We ask at which pressure the mean nearest-neighbour distance of BiSbTe3 (P2/m) reaches 3.046 Å, within 0.001 Å, and answer with r2SCAN+D3(BJ) calculations in the unnamed plane-wave code. Runs are available at 0, 0.5, 1 and 1.5 GPa and at no other setting, so the answer must be one of these.

At 1.5 GPa, our first run yields 3.029 Å.

The value so far is too low. Since pressure usually brings the atoms closer together, we move to 1 GPa, which gives 3.035 Å.

A linear estimate from the last two runs points to about 0.08 GPa. We run at 0 GPa, the closest setting we have, and get 3.046 Å.

That meets the target: at 0 GPa the value is 3.046 Å.